**Tuning the minimum direct gap of WS2 (R3m) through the number of layers**

The question addressed by these LDA calculations in FLEUR MaX-R8.1 is at which number of layers the minimum direct gap of WS2 (R3m) equals 1.569 eV, within a tolerance of 0.020 eV. Structural relaxation was carried out in advance with PBE+D3(BJ), and the values were calculated for those structures. Runs can be performed at 1, 2, 3 and 5 layers, and at no settings in between.

The search begins at 1 layer, with a result of 1.906 eV.

The opening run sat at one end of the available settings, and the value it produced was too high. The remaining candidates all lie on one side, so 2 layers comes next. Its result is 1.820 eV.

The result moved toward the target without reaching it, and we continue to 3 layers, which yields 1.739 eV.

Moving on in the same direction, the next run at 5 layers yields 1.572 eV, as the previous step was not large enough.

Since this falls within the tolerance, the search is finished.